For LiHgB2C2 (P-3m1), the lattice parameter a depends on the pressure. Runs with PBE+D4 in CP2K are used to find where it equals 2.753 Å, within 0.001 Å. The available runs are limited to 0, 2, 4, 6 and 8 GPa.

The first run, at 8 GPa, gives 2.734 Å. The current value is too low. Since pressure usually shortens the lattice parameters, the setting should move accordingly. The next run uses 6 GPa. Its value is 2.740 Å. A linear estimate from the last two runs puts the target near 1.7 GPa. We run at 2 GPa, the closest available setting, and obtain 2.753 Å. The tolerance is satisfied. The search therefore ends.

The table below lists all runs described above in the order in which they were made.

```
pressure (GPa)  a (Å)
8               2.734
6               2.740
2               2.753
```